This search looks for the biaxial strain in the (0001) plane at which the density of states near the Fermi level of IrMo (R-3m) hits 0.797 states/eV per atom to within 0.002 states/eV per atom, using PBEsol as implemented in the unnamed plane-wave code. Calculations can be done at 0, +1.5, +3 and +4.5 %, and at no other setting.

At +3 % the result is 0.829 states/eV per atom. That is too high, and a single run does not tell us which way to go, so we make a second run at 0 %. It gives 0.793 states/eV per atom. One run at 0 % and one at +3 % enclose the target, so we try +1.5 % between them. The result is 0.798 states/eV per atom. The result lies within the tolerance, and we stop the search at this point. Interpolation between our runs puts the exact value of 0.797 states/eV per atom at roughly +1.20 %.